We seek the biaxial strain in the (001) plane for which the calculated mean nearest-neighbour distance of Zn2SiGeN4 (Pc) equals 1.854 Å within 0.001 Å. All runs use SevenNet-0 in SevenNet. Only the settings 0, +0.75, +1.5 and +2.25 % can be computed.

A first calculation at 0 % gives 1.847 Å.

So far the value is too low. It is known that stretching a crystal usually moves its atoms apart. The search therefore moves to +1.5 %, with the result 1.854 Å.

This agrees with the target of 1.854 Å to within the tolerance, which ends the search after two runs.